Screening crystals of four elements by refractive index

The target is a refractive index of 2.536, with a tolerance of 0.020. There are 9 crystals of four elements to choose from. Each refractive index comes from an LDA calculation in VASP.

For reference, the table gives the minimum direct gap of all candidates. The numbers are from earlier calculations.

| candidate | minimum direct gap (eV) |
|---|---|
| LuTaSi2O8 (I-4m2) | 3.7 |
| ZrTiGe2O6 (I4mm) | 2.4 |
| Zr2SnPbO6 (Pmm2) | 1.7 |
| MgZnSi2O6 (R3) | 5.0 |
| CaZnSeS (P3m1) | 1.8 |
| SrCaHf2O6 (Imm2) | 4.1 |
| ScAlInN3 (P3m1) | 2.1 |
| SrLi2GeS4 (I-42m) | 1.9 |
| AlGaIn2O6 (R3) | 2.5 |

For crystals of four elements, earlier data link minimum direct gap and refractive index in opposite directions. A larger minimum direct gap mostly comes with a lower refractive index. The search follows this link.

1. The first candidate is SrLi2GeS4. Its refractive index comes out as 2.308.
2. The value falls short of the target. The search moves to a smaller minimum direct gap. Zr2SnPbO6 has 1.7 eV and gives 2.533.

Zr2SnPbO6 gives 2.533, which meets the target.